**Search over pressure for a target mean nearest-neighbour distance in Ni6Pt2Si7Ge (Pm)**

We asked at which pressure the mean nearest-neighbour distance of Ni6Pt2Si7Ge (Pm) reaches 2.289 Å, to within 0.002 Å, and answered this with r2SCAN calculations in the unnamed plane-wave code. Runs could be performed only at 0, 5, 10 and 15 GPa.

We started at 0 GPa, which gives 2.305 Å. Our value is too high. We know that pressure usually brings the atoms closer together, so the next setting to try is 10 GPa, and it yields 2.275 Å. Fitting a straight line to the last two points gives an estimate of about 5.3 GPa. The next run is at the nearest available setting, 5 GPa, and gives 2.289 Å. This meets the target of 2.289 Å: the run at 5 GPa gives 2.289 Å. The search needed three runs.